Which biaxial strain in the (001) plane gives HfSiO4 (I4_1/amd) a mean nearest-neighbour distance of 1.7077 Å, within 0.0007 Å? To find out, we calculate the mean nearest-neighbour distance with PBEsol in Quantum ESPRESSO at several settings. The choice is restricted to -1, -0.5, 0, +0.5 and +1 %, since these are the only settings at which a run can be made.

At 0 %, the starting point, the result is 1.7109 Å. So far the value is too high. Physics gives a clear hint here: stretching a crystal usually moves its atoms apart. Following that hint, we move to −0.5 % and obtain 1.7075 Å.

This meets the tolerance, and no further runs are needed. For exactly 1.7077 Å, interpolation between the runs suggests a setting of about −0.471 %.